# Locating a wanted volume per atom among crystals with the cubic Laves structure that contain ruthenium

The task in this entry is to find, among 12 crystals with the cubic Laves structure that contain ruthenium, one whose volume per atom is 16.7 Å³ within 0.3 Å³. Each candidate is calculated separately with PBE in VASP.

The mean atomic mass of each candidate is already known and is listed below.

| candidate | mean atomic mass (u) |
|---|---|
| Hf2Ru | 152.68 |
| NiRu2 | 86.94 |
| RuOs2 | 160.51 |
| Rb2Ru | 90.67 |
| Ru2Mo | 99.36 |
| Co2Ru | 72.98 |
| LaRu2 | 113.68 |
| Hg2Ru | 167.42 |
| Fe2Ru | 70.92 |
| Pd2Ru | 104.64 |
| IrRu2 | 131.45 |
| CuRu2 | 88.56 |

I choose candidates with the help of earlier results for crystals with the cubic Laves structure that contain ruthenium: in these, the mean atomic mass and the volume per atom mostly rise together, so a higher mean atomic mass points to a larger volume per atom. Beginning with Co2Ru, I get 12.0 Å³. The result stays under the target, so the next candidate should have a higher mean atomic mass. For Ru2Mo, with 99.36 u, I get 15.0 Å³. A linear estimate from the last two results places the target near a mean atomic mass of 114.31 u. The closest remaining candidate is LaRu2 (113.68 u). It gives 19.1 Å³. On a straight line through the last two results the target lies at a mean atomic mass of about 105.30 u, so I go to Pd2Ru, which comes nearest among the rest at 104.64 u. It yields 15.5 Å³. The search ends without a match. From the results so far and the rule that guided the search, the wanted crystal should have a mean atomic mass between 104.64 u and 113.68 u, but none of the untried candidates falls in that range. The closest result was that of Pd2Ru, at 15.5 Å³.